At which share of Fe replaced by Al does FeCo (CsCl type) attain a volume per atom of 11.081 Å³, within 0.020 Å³? The question was addressed by a series of PBEsol calculations in VASP. No settings other than 0, 33.3, 66.7 and 100 % are accessible in the calculations.

At 66.7 %, the first calculation yielded 11.155 Å³. A value above the target was obtained, and one run alone gives no direction, so 0 % was tried next, with the result 10.941 Å³. A linear estimate from the last two results places the target near 44 %. The closest available setting is 33.3 %, which gave 11.087 Å³. The target of 11.081 Å³ is thereby met within the tolerance, and the search was stopped.